Sought is the one among 11 crystals that contain germanium whose bulk modulus equals 35.55 GPa within 2.00 GPa. Each candidate is calculated in turn with LDA using CP2K.

Earlier calculations give the following values of mean nearest-neighbour distance for the candidates.

```
candidate,mean nearest-neighbour distance (Å)
GeC (wurtzite),1.9477
GeBi2Se4 (R-3m),2.7738
Si4Ge6SnPb (Pmm2),2.4063
Si4Ge5Sn (I-4),2.3940
SiGe2Pb (Pmm2),2.4762
SiGe9 (R3m),2.4043
In2GeTe4 (R-3m),2.8958
Si3Ge (P3m1),2.3456
Ge2Se3S (P3m1),2.4990
GeSeS (C2/m),2.4272
Ge5Sn2C (R3m),2.3111
```

Earlier results for crystals that contain germanium show that those with a larger mean nearest-neighbour distance mostly have a lower bulk modulus. This guides the choice of candidates.

A first calculation, for SiGe2Pb, yields a bulk modulus of 62.08 GPa. With the value above the target, GeBi2Se4 is tried next for its larger mean nearest-neighbour distance of 2.7738 Å. The result is 56.93 GPa. For In2GeTe4, chosen for its larger mean nearest-neighbour distance of 2.8958 Å after a result that was too high, the calculation gives 36.92 GPa. With this crystal found, the search is complete after three runs.